# A search among crystals of two elements for a target mean nearest-neighbour distance

The aim is to identify which of 14 crystals of two elements has a mean nearest-neighbour distance of 1.888 Å, to within 0.040 Å. The mean nearest-neighbour distance is calculated with LDA in CP2K 2026.2, one candidate at a time.

The mean atomic mass of each candidate is already known and is listed in the following table.

| candidate | structure | mean atomic mass (u) |
|---|---|---|
| ZrO2 | CdI2 type | 41.1 |
| MoSi2 | I4/mmm | 50.7 |
| SnSe2 | Fdd2 | 92.2 |
| InSe | Pnnm | 96.9 |
| GeC5 | P3m1 | 22.1 |
| TiBr2 | CdI2 type | 69.2 |
| YP6 | Pm-3m | 39.2 |
| LaAl2 | cubic Laves | 64.3 |
| SiSe2 | CdI2 type | 62.0 |
| As2Se3 | Pnma | 77.4 |
| NiMo | P4/mmm | 77.3 |
| InBr | Cmcm | 97.4 |
| ZnS | P6_222 | 48.7 |
| Ni3Se2 | R32 | 66.8 |

In selecting candidates, use is made of the observation, based on earlier results for crystals of two elements, that a higher mean atomic mass is mostly associated with a larger mean nearest-neighbour distance.

As the first candidate, ZnS is calculated, yielding a mean nearest-neighbour distance of 2.336 Å. Since the result exceeds the target, the next candidate is chosen with a lower mean atomic mass. This is GeC5, with a mean atomic mass of 22.1 u, and its calculation yields 1.580 Å. The straight line defined by the last two results reaches the target at a mean atomic mass of approximately 32.9 u. The next calculation is therefore made for YP6, whose mean atomic mass of 39.2 u is closest, and gives 2.332 Å. After three runs, the search ends without a match. The results so far, read together with the rule that guided the search, place the wanted crystal at a mean atomic mass between 22.1 u and 39.2 u. However, none of the remaining candidates falls within this interval. The closest result was that of GeC5, at 1.580 Å, against a target of 1.888 Å.